At which biaxial strain in the (11-20) plane does the mean nearest-neighbour distance of GaAlN2 (R-3m) come to 2.0357 Å, within 0.0020 Å? We answer this with PBEsol calculations in Quantum ESPRESSO 7.5. Calculations are only available at the following settings: -1, 0, +1 and +2 %.

The starting point is 0 %, with a result of 2.0557 Å.

With the value too high at this point, the physics helps: stretching a crystal usually moves its atoms apart. Following that, the next setting is -1 %, which gave 2.0348 Å.

That is within the tolerance, so the search stops here.

If we interpolate between the runs, the value of exactly 2.0357 Å lies at about -0.96 %.